Exercise: at which biaxial strain in the (0001) plane does the maximum atomic spin moment of VWSe2S2 (P-6m2) reach 0.667 μB, within 0.006 μB? We answer this with PBE+D3(BJ) calculations in GPAW 26.7.0. Consider only -3, -2, -1 and 0 %, since runs at any other setting are not possible here.

We begin at 0 % and obtain 0.754 μB.

The first value is too high, and it was obtained at an end of the range. Only one direction is left. Setting -1 % gives 0.707 μB.

Drawing a straight line through the last two results puts the target near -1.9 %. The closest setting available is -2 %. It gives 0.670 μB.

Since this agrees with the target 0.667 μB within the tolerance, the search stops here.